Problem: from 10 crystals that contain silver, find a crystal with a density of 7.6 g/cm³ (tolerance 0.2 g/cm³). The density is computed with PBE in VASP for one candidate at a time. For all candidates the mean atomic mass is known in advance:

```
candidate,mean atomic mass (u)
ZnAg2PbS4 (I-42m),77.1
Ag2Se (P2_1/c),98.2
AgBS2 (R3m),45.7
Al2CoAg (R3m),55.2
AlAgSb4O12 (P2/m),45.2
CoCuAg (P2_1/m),76.8
BaYCuAgO5 (P4mm),53.1
AgCl (wurtzite),71.7
CdAg2 (Immm),109.4
K2NbAgS4 (Fddd),50.9
```

For crystals that contain silver, earlier results indicate that a higher mean atomic mass mostly goes with a higher density. The search uses this relation.

First, CdAg2 is calculated, with a density of 9.6 g/cm³. This is too high, so a crystal with a lower mean atomic mass is taken next: Ag2Se, with 98.2 u. It gives 7.5 g/cm³. With a result this close to 7.6 g/cm³, this crystal is the one looked for, and the search is complete.